The aim is to find the biaxial strain in the (001) plane that brings the band gap of ZrSi2O6 (C222) to 7.468 eV, to within 0.008 eV. Each run is a calculation with PBE0@PBE in GPAW 26.7.0. All structures used here had previously been relaxed with PBE. Calculations are available only at 0, +1.5, +3 and +4.5 %.

The first run, at 0 %, gives 7.493 eV.

The search began at the end of the range of settings, where the result came out too high. This leaves settings on one side only. With +3 % the calculation gives 7.412 eV.

The last two runs, joined by a straight line, point to about +0.9 %. The nearest setting on offer is +1.5 %. It gives 7.473 eV.

Since the value is now within the tolerance, no further runs are needed. The search took three runs in all.